We used GPAW 26.7.0 with PBE+D3(BJ) to work out which pressure gave GaIn2SeS3 (P3m1) a density of 4.999 g/cm³, allowing 0.030 g/cm³ either way. Only the settings 0, 1.5, 3, 4.5 and 6 GPa are admissible for the calculations.

We started at 0 GPa and got 4.568 g/cm³. At this point the value was too low. We knew that pressure raises the density, so we moved to 1.5 GPa, which gave 4.743 g/cm³.

Joining the last two results with a straight line pointed to about 3.7 GPa for the target. The run at 3 GPa, the nearest available setting, gave 4.882 g/cm³. From the last two runs, a linear estimate gave about 4.3 GPa. We could not run exactly there, so we took 4.5 GPa and got 5.003 g/cm³. That landed within the tolerance, which ended the search.